We want the pressure of SnC (rock salt) to be 6.0 GPa, within 1.0 GPa, and vary the isotropic strain to get there. The calculations use PBE in the unnamed code. The available settings are -1.46, +0.55, +2.82, +5.24 and +5.66 %. Runs at other values are not possible.

We start at +5.66 % and obtain −14.2 GPa. The value so far is too low. Since compressing the lattice raises the pressure, the next setting should lie on the side that corrects this, so the next run uses +5.24 %. It gives −13.6 GPa. The change went the right way, so we go on to +0.55 %. The result is −2.1 GPa. Drawing a straight line through the last two points puts the target near −2.75 %. We run at −1.46 %, the closest setting, and get 6.4 GPa. The result falls within the tolerance. No further runs are needed.